We're looking through 9 crystals of the Cu3Au type that contain nickel for an elastic constant C44 of 38.59 GPa, with a tolerance of 3.00 GPa. The elastic constant C44 of each candidate is calculated with PET-OMat-S in UPET 0.3.1 as we go.

So we start from what earlier calculations give for the volume per atom of each candidate:

| candidate | volume per atom (Å³) |
|---|---|
| NiW3 | 14.878 |
| Cd3Ni | 18.202 |
| Ni3Pt | 12.111 |
| NiPd3 | 14.276 |
| NiPt3 | 14.520 |
| NiMo3 | 14.457 |
| AlNi3 | 11.229 |
| NiAg3 | 15.960 |
| Ni3Ge | 11.359 |

We can lean on earlier results here. For crystals of the Cu3Au type that contain nickel, a larger volume per atom mostly comes with a lower elastic constant C44. The search opens with NiW3, with an elastic constant C44 of 149.56 GPa. The result exceeds the target, and the search turns to a larger volume per atom. The choice is Cd3Ni, at 18.202 Å³, which yields 37.47 GPa. So this is the crystal we were looking for.